Which of 10 crystals of the Cu3Au type that contain gold has a Young's modulus of 53 GPa, within 6 GPa? To answer this, the candidates are calculated one at a time with MACE-MPA-0 in MACE.

Earlier calculations give the formation energy for every candidate. They are listed below.

| candidate | formation energy (eV/atom) |
|---|---|
| Fe3Au | 0.140 |
| Ag3Au | −0.043 |
| Co3Au | 0.191 |
| AuRh3 | 0.181 |
| Zn3Au | −0.125 |
| AgAu3 | −0.041 |
| Ni3Au | 0.101 |
| AuSn3 | 0.027 |
| Ti3Au | −0.233 |
| AuPt3 | 0.071 |

Earlier results for crystals of the Cu3Au type that contain gold show that those with a higher formation energy mostly have a higher Young's modulus. This guides the choice.

The search begins with AuPt3, which gives 133 GPa.

This lies above the target. A crystal with a lower formation energy is tried next: Ag3Au, at −0.043 eV/atom. The result is 74 GPa.

A straight line through the last two results puts the target at a formation energy of about −0.084 eV/atom. Of the candidates left, Zn3Au comes nearest, at −0.125 eV/atom. It gives 55 GPa.

This crystal fits. Three runs were made in all.